# Finding the volume per atom that gives Ag (bcc) a target pressure

We want to find the volume per atom at which Ag (bcc) has a pressure of -1.8 GPa, give or take 0.2 GPa. The runs use HSE06 in the unnamed plane-wave code. Only the following settings are available for runs: 17.791, 18.517, 18.88 and 19.243 Å³.

Our first setting is 18.88 Å³, which gives -3.0 GPa. The result so far is too low. Since a smaller volume means a higher pressure, the next run moves to 18.517 Å³, which gives -1.8 GPa. At 18.517 Å³ we reach -1.8 GPa, so the target is met. In all, two runs were needed.